To find which of 13 films that contain silicon has an ionisation energy of 6.142 eV, within 0.100 eV, we run HSE06@PBE calculations in GPAW on one candidate at a time. The crystal structures were relaxed beforehand with another method, PBE.

Each candidate's band gap is known from earlier calculations and is shown below.

| candidate | crystal structure | film | band gap (eV) |
|---|---|---|---|
| Si7Ge(010) | Cmm2 | 19.0 Å, H-capped | 0.99 |
| Ga2SiGeO7(010) | Cm | 4.1 Å | 2.13 |
| TaSi2BiO8(100) | I-4m2 | 3.4 Å | 3.36 |
| Si15Sb2N18(0001) | – | 7 Å, Sb at the surface | 2.25 |
| Si4GeSn(100) | Imm2 | 4.0 Å, H-capped | 2.26 |
| Si2Sn(010) | Imm2 | 12.4 Å, H-capped | 1.17 |
| SiC(110) | zinc blende | 4.7 Å, H-capped | 3.73 |
| LiSiNO(100) | Pca2_1 | 7.9 Å | 4.93 |
| Mg3Si3S2O7(001) | – | 7 Å, S at the surface | 2.87 |
| ZnSiN2(11-20) | P3m1 | 7.7 Å | 2.46 |
| SiGe2Sn(110) | I-42d | 6.3 Å, H-capped | 1.83 |
| Si3Ge2(100) | C2/m | 17.1 Å, H-capped | 1.45 |
| HfSiC2(11-20) | R3m | 6.6 Å | 1.57 |

Among films that contain silicon, a larger band gap mostly goes with a higher ionisation energy, according to earlier results. This helps us choose.

First comes Si2Sn(010): 4.763 eV. This lies below the target. A crystal with a larger band gap comes next, namely ZnSiN2(11-20) (2.46 eV), and the result is 6.204 eV. This crystal meets the target within the tolerance, and the search ends after two runs.